# Searching among crystals of space group P4mm that contain palladium for a given Young's modulus

Which of 12 crystals of space group P4mm that contain palladium has a Young's modulus of 218.42 GPa, within 5.00 GPa? The Young's modulus is calculated with PET-OMat-S in UPET 0.3.1, one candidate at a time. Earlier calculations give the following formation energies for the candidates.

| candidate | formation energy (eV/atom) |
|---|---|
| Au5Pd3 | -0.0750 |
| Ba2Pd4Si3P | -0.6725 |
| MnFe2Ni8Pd | -0.0887 |
| Pd2SiGe | -0.4272 |
| CoNiPd2Pt2 | -0.0574 |
| AlGaNiPd | -0.5995 |
| FeCo3Ni3Pd | 0.0018 |
| CoPdSiGe | -0.2911 |
| Ni2Pd2SiGe | -0.5572 |
| FePdRh2 | 0.0040 |
| Ti2ZnPd | -0.4168 |
| CoNi4Pd2Pt | -0.0004 |

Among crystals of space group P4mm that contain palladium, a higher formation energy has mostly gone with a higher Young's modulus in earlier results, and the search uses this. First run: AlGaNiPd, giving 122.41 GPa. Since that is too low, MnFe2Ni8Pd, with a higher formation energy of -0.0887 eV/atom, is next. Result: 221.64 GPa. The crystal fits the target 218.42 GPa. The search is finished.